For ScGe2SbTe5 (P3m1), find the strain along [11-20] under uniaxial stress that gives a mean nearest-neighbour distance of 2.924 Å, within 0.001 Å. Method rev-vdW-DF2, program VASP. Only 0, +1.2, +2.4 and +3.6 % are available as settings.

Beginning at 0 %: 2.931 Å.

Since the first run already sat at an end of the range and came out too high, the search can only move the other way. +1.2 % gives 2.924 Å. This lies within tolerance. No further runs are needed.